Using CP2K and PBE, we look for the biaxial strain in the (0001) plane at which the calculated volume per atom of ScZnAlO4 (R3m) equals 11.26 Å³, allowing a deviation of 0.02 Å³. For this task, the runs have been set up at -1, 0, +1 and +2 % and at no other settings.

We begin with a run at 0 %, which gives 11.13 Å³.

Since the value is too low and stretching a crystal usually gives it more volume, there is no need to test settings on the other side. The next run, at +2 %, produces 11.38 Å³.

Fitting a straight line through the last two runs, we expect the target at about +1.0 %, so the next run is at +1 %, the nearest possible setting. It gives 11.26 Å³.

Since the value now falls within the tolerance, no further runs are needed, and the search finishes after three runs.